Sought: the pressure at which ZnCuSn2O4 (P4mm) has a density of 6.45 g/cm³, within 0.01 g/cm³. Calculated with PBE+D3(BJ) in VASP. The settings open to calculation are 0, 0.5, 1, 1.5 and 2 GPa, and no others.

Starting at 0 GPa gives 6.18 g/cm³. The current value is too low. It is known that pressure raises the density. The next setting is therefore 1 GPa, giving 6.32 g/cm³. A linear estimate through the last two results gives about 1.93 GPa. Nearest available is 2 GPa: 6.45 g/cm³. The result is within the tolerance, and the search stops.

The runs, in the order in which they were carried out, are as follows.

```json
[
  {"pressure (GPa)": 0, "density (g/cm³)": 6.18},
  {"pressure (GPa)": 1, "density (g/cm³)": 6.32},
  {"pressure (GPa)": 2, "density (g/cm³)": 6.45}
]
```